# Finding the biaxial strain in the (110) plane at which Ta2Si (I4/mcm) reaches a chosen density

The task is to find the biaxial strain in the (110) plane at which Ta2Si (I4/mcm) has a density of 13.326 g/cm³, allowing a deviation of 0.020 g/cm³. To do so, we perform calculations with PET-OMAD-S in UPET 0.3.1. Only the settings 0, +1, +2 and +3 % are available for the calculations.

A first calculation is made at 0 %. The result is 13.649 g/cm³. The current value is too high. From physics we expect the following: stretching a crystal usually lowers its density. Following this, we continue with +1 % and obtain 13.481 g/cm³. If we draw a straight line through the last two runs, it meets the target at roughly +1.9 %. We therefore take the nearest available setting, +2 %, and obtain 13.318 g/cm³. With this result the target is met within the tolerance. In total the search required three runs.